We are looking among 15 crystals that contain silicon for one with a minimum direct gap of 4.483 eV, give or take 0.200 eV. Candidates are calculated one by one with rev-vdW-DF2 in Quantum ESPRESSO 7.5.

From earlier calculations, the candidates have the following values of mean nearest-neighbour distance:

```
candidate    structure  mean nearest-neighbour distance (Å)
CdSiCl6             R3                                 2.29
SiSnP2             R3m                                 2.34
SiBr4            P-43m                                 2.22
SiPb5O8            P-1                                 2.01
SiTe            Cmc2_1                                 2.47
SiPbP2             R3m                                 2.36
SiP                R3m                                 2.28
AlSiS             R-3m                                 2.34
SiO2         CdI2 type                                 1.80
SiP               R-3m                                 2.28
SiC        zinc blende                                 1.90
SiSnC2           P-6m2                                 1.96
SiS2            P2_1/c                                 2.15
SiSe2            I-42d                                 2.31
InSiTe3          P-31m                                 2.59
```

Earlier work on crystals that contain silicon gives a useful rule of thumb: larger mean nearest-neighbour distance, mostly smaller minimum direct gap. That is what steers the next pick. Our first run is on SiSe2, which gives 2.376 eV. Since the value is too low, we try SiPb5O8, which has a smaller mean nearest-neighbour distance of 2.01 Å. Result: 2.123 eV. That went the wrong way. SiPb5O8 does not follow the rule of thumb, which tells us mean nearest-neighbour distance is not all that counts. On with the search. We fell short, so the next pick has a smaller mean nearest-neighbour distance. That is SiO2, with 1.80 Å, giving 6.256 eV. The straight line through the two most recent results hits the target at about 1.89 Å in mean nearest-neighbour distance. Nearest remaining is SiC, at 1.90 Å, giving 4.557 eV. So this is the one, and the search ends here.